This page records a search among 16 crystals that contain rubidium for a volume per atom of 31.471 Å³, with a tolerance of 0.900 Å³. Each candidate is calculated in turn with PET-OMat-S+D3(BJ) in UPET 0.3.1.

For every candidate, the mean atomic mass is known in advance and is listed below.

\begin{tabular}{lrr}
\hline
candidate & structure & mean atomic mass (u) \\
\hline
CsRbSn2Br6 & P4/mmm & 93.5 \\
CsRbPb2I6 & Pmn2\_1 & 139.4 \\
RbF & rock salt & 52.2 \\
RbMnF3 & cubic perovskite & 39.5 \\
Rb2PtTe2 & Immm & 124.2 \\
RbKCl2 & R-3m & 48.9 \\
CsRbGa2BrCl5 & Imm2 & 61.5 \\
RbK3Cr2O8 & P-3m1 & 31.1 \\
CsRbTl2BrCl5 & Imm2 & 88.4 \\
Rb2KNb3O9 & P3m1 & 42.2 \\
Rb2PtC2 & P-3m1 & 78.0 \\
Rb3LiGe4 & Pnma & 69.2 \\
Rb2Au2ICl5 & P1 & 86.9 \\
RbCl & CsCl type & 60.5 \\
RbNa5S6 & Amm2 & 32.7 \\
Rb2HgO2 & I4/mmm & 80.7 \\
\hline
\end{tabular}

In earlier work on crystals that contain rubidium, the volume per atom has generally been larger where the mean atomic mass is higher, so we pick candidates with that in mind.

The first candidate is Rb2PtTe2, and its volume per atom comes out as 34.123 Å³. The result is too high. Choosing a lower mean atomic mass, we take CsRbSn2Br6, whose mean atomic mass is 93.5 u, and get 39.203 Å³. Against the rule of thumb, CsRbSn2Br6 ends up further from the target. The mean atomic mass is therefore only part of the picture, and the search continues. Since the value is too high, a crystal with a lower mean atomic mass comes next. That is CsRbGa2BrCl5, at 61.5 u, and it yields 29.187 Å³. The linear estimate from the last two results is a mean atomic mass of about 68.8 u. The closest remaining candidate is Rb3LiGe4, at 69.2 u, which gives 31.203 Å³. That matches the target of 31.471 Å³, and the search stops after four runs.